Which share of Br replaced by I gives LiBr (rock salt) a volume per atom of 26.82 Å³? We accept any result within 0.30 Å³. To find out, we run LAK calculations in VASP 6.6.1. Only the following settings can be chosen for a run: 0, 25, 50 and 75 %.

At 25 %, the first calculation yields 23.08 Å³. The target is higher than this. With only one run, the direction is unknown. So we also calculate at 50 %, which yields 24.98 Å³. The last two runs define a straight line. That line hits the target near 74 %. We run at 75 %, the nearest setting, and obtain 26.81 Å³. That is what we wanted. The target of 26.82 Å³ is reached within the tolerance, and the search ends after three runs.